Here we search for one setting. What biaxial strain in the (010) plane brings the strain normal to the plane of Si2GeSnO8 (Pm) to -0.599 %? We accept any result within 0.100 %. The runs use VASP with PBE. Keep in mind that we cannot pick any setting we like. Runs exist for -2, -1, +1 and +2 % and nothing else.

The first run is at +2 %. It gives -1.150 %. So far the value is too low. Since a crystal that is stretched in a plane usually gets thinner across it, the search moves to -1 %. That run gives 0.648 %. From a straight line through the last two results, we expect the target near +1.1 %. The nearest setting on offer is +1 %. There we get -0.599 %. This is close enough to the target of -0.599 %. We stop here.

For reference, the next table repeats each run from the text above, in the sequence in which the runs were carried out.

| strain (%) | normal strain (%) |
|---|---|
| 2 | -1.150 |
| -1 | 0.648 |
| 1 | -0.599 |